Which of 11 crystals that contain ruthenium has a density of states near the Fermi level of 0.36 states/eV per atom, within 0.03 states/eV per atom? The density of states near the Fermi level is calculated with PBE in SIESTA, one candidate at a time. Structures were not relaxed with the method used here but earlier, with PBEsol. Known in advance is the mean atomic mass of each candidate, as listed here:

| candidate | mean atomic mass (u) |
|---|---|
| Sr2ZrRuO6 (I4/m) | 46.35 |
| TaAl2Ru3 (P4/mmm) | 89.69 |
| SrCdRuO4 (I4mm) | 52.16 |
| PtRu2 (P6_3/mmc) | 132.41 |
| RuMo (WC type) | 98.51 |
| Ni2PdRuSi4 (Pm) | 54.65 |
| RuMoSi4 (P4/mmm) | 51.56 |
| MnRu2Si (Heusler) | 71.29 |
| RuWP2 (Pmn2_1) | 86.71 |
| Ru2SiC (P2_1) | 60.56 |
| ZrRuAs (P-62m) | 89.07 |

Among crystals that contain ruthenium, earlier results show that a higher mean atomic mass mostly goes with a higher density of states near the Fermi level. We use this to choose the next candidate.

As a first candidate, ZrRuAs gives 0.64 states/eV per atom. With the value above the target, Ru2SiC is chosen for its lower mean atomic mass of 60.56 u. It yields 0.34 states/eV per atom. That is within the tolerance, so this crystal is the answer, found after two runs.